One candidate at a time, the band gap of 8 crystals of space group P-1 that contain oxygen is calculated with PBEsol in SIESTA until one comes to 5.617 eV within 0.100 eV. All structures were relaxed with r2SCAN before these calculations.

The table gives the known mean atomic mass for every candidate.

| candidate | mean atomic mass (u) |
|---|---|
| Cu5As2O10 | 36.92 |
| LiGaMo2O8 | 33.05 |
| CuWO4 | 51.90 |
| NaAs3H2O9 | 26.25 |
| NaP3H2O9 | 17.46 |
| NaSb3H2O9 | 35.62 |
| CaMg5W2O12 | 36.06 |
| ZrHfGe2O8 | 45.25 |

For crystals of space group P-1 that contain oxygen, earlier data link a higher mean atomic mass to a smaller band gap in most cases, and this steers the selection.

The first candidate is CuWO4, with a band gap of 0.000 eV. The last result is too low, so a crystal with a lower mean atomic mass comes next: NaP3H2O9, at 17.46 u. It gives 5.577 eV. Close enough to 5.617 eV, so this crystal is the one looked for.